The question is which of 14 crystals that contain bismuth has an effective hole mass equal to 0.85 mₑ to within 0.05 mₑ. Candidates are calculated one after another with GLLB-SC, using GPAW. Structures used in these calculations had been relaxed with PBE+D3(BJ).

The candidates and their minimum direct gap, as obtained in earlier calculations:

```
candidate     structure  minimum direct gap (eV)
Bi2Sb2Te5Se          Pm                      0.5
BiSeCl             Pnma                      3.0
BiSbS2I2         Pmn2_1                      2.8
Bi2Te2Se            R3m                      0.9
ScBiTeSe2           R3m                      2.3
InBiSe3             R3m                      1.3
BiSbI6             P312                      2.9
YBiI6                R3                      4.6
Bi3SbTe4Se2          Cm                      0.7
Bi2Sb2Te4SeS         Cm                      0.7
BiSBr              Pnma                      3.4
Bi3SbTe3S3           Pm                      0.6
BiAsTeSe2           R3m                      0.8
Bi2Te2S             R3m                      1.2
```

In earlier results for crystals that contain bismuth, crystals with a larger minimum direct gap mostly also had a larger effective hole mass, and this is used to direct the search.

For Bi3SbTe4Se2, the first crystal calculated, the effective hole mass comes out as 0.10 mₑ. To raise the result, ScBiTeSe2 is chosen, whose minimum direct gap is larger (2.3 eV). Its value is 0.72 mₑ. From a linear estimate, the target corresponds to a minimum direct gap near 2.6 eV. BiSbS2I2, with 2.8 eV, is the nearest remaining choice and gives 0.62 mₑ. The outcome for BiSbS2I2 does not follow the rule of thumb, so minimum direct gap cannot be the only relevant quantity. The search continues with the remaining candidates. Since the value falls short of the target, the search moves to a larger minimum direct gap. BiSBr, at 3.4 eV, gives 0.85 mₑ. The result agrees with the target of 0.85 mₑ within the tolerance. This crystal is therefore the one sought, found after four runs.